# Search among crystals of space group R3 for a target density

We look for a crystal among 12 crystals of space group R3 with a density of 10.4 g/cm³, to within 0.2 g/cm³. Each run covers one candidate, with PET-OMat-S in UPET. Each candidate's mean atomic mass is known beforehand:

```
candidate,mean atomic mass (u)
Li2IrMoO6,40
TiCuSn2O6,44
LiMnBe3Au3,85
V3Al3P8,34
In8AsP7,76
ScAl2BiO6,40
CrFe3Si4,41
MnFeBi2O6,62
Ga3In3WO12,49
AlGa2N3,35
Si6GeC,32
MnFeSb2O6,45
```

The choice is guided by earlier results for crystals of space group R3: there, a higher mean atomic mass mostly means a higher density. Starting with MnFeSb2O6, we obtain a density of 5.5 g/cm³. Below target. The next candidate, LiMnBe3Au3, has a higher mean atomic mass of 85 u and gives 10.5 g/cm³. The target of 10.4 g/cm³ is met, and the search ends with this crystal.